Our aim was to tune the biaxial strain in the (001) plane until the band gap of Al3Ga3SbAs5 (Cm) came within 0.009 eV of 0.446 eV. All runs were done in GPAW with PBE. Our choice was restricted to the settings we could actually run, which were -1, 0, +1 and +2 %.

The first run, at 0 %, gives 0.404 eV. That falls short of the target. To find out which direction helps, we made a second run at +2 % and got 0.268 eV. A linear estimate based on the last two runs gives about −0.6 %. We ran −1 %, as close to that as possible, and obtained 0.442 eV. That lies within the tolerance of the target, so no more runs are needed.